## Tuning the density of LiCl (rock salt) by biaxial strain in the (001) plane

This search finds the biaxial strain in the (001) plane for which LiCl (rock salt) reaches a density of 2.07 g/cm³, with a tolerance of 0.01 g/cm³. Runs use PBEsol in VASP. The answer must come from runs at 0, +1.2, +2.4 and +3.6 %, since these are the only settings that can be computed.

The search begins at 0 %, with a result of 2.17 g/cm³.

The current value is too high, and stretching a crystal usually lowers its density. The search therefore moves to +2.4 %. The result there is 2.10 g/cm³.

A straight-line estimate gives about +3.4 %. The nearest setting, +3.6 %, yields 2.07 g/cm³.

This is close enough to 2.07 g/cm³. The search is complete.

Below, the runs appear in the order in which they were made, with their results.

| strain (%) | density (g/cm³) |
|---|---|
| 0 | 2.17 |
| 2.4 | 2.10 |
| 3.6 | 2.07 |